In this exercise we ask at which biaxial strain in the (0001) plane the minimum direct gap of YAlO3 (R-3c) reaches 6.8 eV, within 0.1 eV. We answer the question with HSE06@PBE calculations in GPAW 26.7.0. The structures entering these calculations come from an earlier relaxation with PBE. Keep in mind that runs are available only at -1.5, 0, +1.5 and +3 %, so the answer has to be one of these values.

The first calculation, at 0 %, yields 7.0 eV. This is too high, and from a single run we cannot tell which way to go, so we make a second run at -1.5 %. It gives 7.1 eV.

The linear estimate based on the last two runs is about +3.0 %. Since +3 % is the nearest setting we have, we run there and find 6.4 eV. With the target enclosed by the runs at 0 % and +3 %, a setting between the two, +1.5 %, is the natural next step. It yields 6.8 eV. Since the value now falls within the tolerance, no further runs are needed, and the search finishes after four runs.